**Finding the share of Bi replaced by Sb that gives Ba2ZnBi2 (Ibam) a chosen band gap**

Using PBE in VASP 6.6.1, I searched for the share of Bi replaced by Sb at which Ba2ZnBi2 (Ibam) has a band gap of 0.199 eV, with a tolerance of 0.008 eV. Only a fixed set of settings was available for the calculations, namely 25, 50, 75 and 100 %, so the answer has to be one of these.

The search began with a run at 75 %, giving 0.247 eV. The value is above the target, but with only one result the direction is unclear, so I tried 100 % next, which gives 0.297 eV. The last two runs, joined by a straight line, point to about 51 %. At 50 %, the closest setting to that, the value is 0.195 eV. This lies close enough to the target of 0.199 eV, and the search was therefore stopped after three runs.